### Volume per atom of Ti3VSi2Ge2 (Pm) as a function of biaxial strain in the (010) plane

The task is to find the biaxial strain in the (010) plane at which the volume per atom of Ti3VSi2Ge2 (Pm) reaches 15.134 Å³, within 0.040 Å³. r2SCAN calculations in VASP provide the answer. The setup permits calculations at -2.4, -1.2, 0, +1.2 and +2.4 % and at no other settings.

A first calculation at 0 % returns 14.927 Å³.

The current result is too low, and stretching a crystal usually gives it more volume. The search therefore tries +1.2 % next and obtains 15.142 Å³.

This lies within the tolerance around the target of 15.134 Å³, so the search stops after two runs.

An interpolation between runs puts the exact value of 15.134 Å³ near +1.16 %.